Locating the pressure at which GaInO3 (R-3) attains a given minimum direct gap

A series of PBEsol calculations in SIESTA was undertaken to establish the pressure at which the minimum direct gap of GaInO3 (R-3) lies within 0.03 eV of 1.85 eV. The available settings are limited to 0, 4, 8 and 16 GPa, and calculations at intermediate values are not possible.

The initial run was made at 0 GPa and produced 1.68 eV. The starting setting was the most extreme one available. Its value fell short of the target. Settings on the far side do not exist, so the search moved the other way. With 4 GPa, the value is 1.84 eV. The result is within the tolerance, so no further runs are required.